Which of the crystals that contain gold has the wanted shear modulus

We search 11 crystals that contain gold for a shear modulus of 15.3 GPa, allowing 1.0 GPa. The candidates are calculated one after another with PET-OMat-S, using UPET. For each candidate the volume per atom is already known from earlier calculations:

```
candidate   structure  volume per atom (Å³)
Co5Ag6Au         P3m1                 15.10
LaAuSb2        P4/nmm                 26.46
Zn3Ni3AuPt      P-4m2                 13.35
InAu10Bi           C2                 19.26
Al5Cu4Au           Cm                 14.76
Au3Pd2           C2/m                 16.82
V2CuAuSe4       P-6m2                 19.41
Al4NiAu          Cccm                 15.79
AuPdSn8          C222                 25.70
Mn3AuIrMo3         Pm                 13.85
Na3Au           Fm-3m                 25.12
```

Among crystals that contain gold, a larger volume per atom mostly goes with a lower shear modulus, according to earlier results. We use this to choose the next candidate.

1. Our first choice is Al4NiAu, and its shear modulus is 24.7 GPa.
2. Since the value is too high, we choose Au3Pd2, whose volume per atom is larger, at 16.82 Å³. Its result is 31.9 GPa.
3. The rule of thumb fails for Au3Pd2, whose result moved away from the target. So the volume per atom is not the whole story. We continue the search. To bring the value down, we pick a crystal whose volume per atom is larger: V2CuAuSe4, at 19.41 Å³. The result is 25.3 GPa.
4. To bring the value down, we pick a crystal whose volume per atom is larger: AuPdSn8, at 25.70 Å³. The result is 15.6 GPa.

No further crystals need to be checked, since this one is within the tolerance of the target.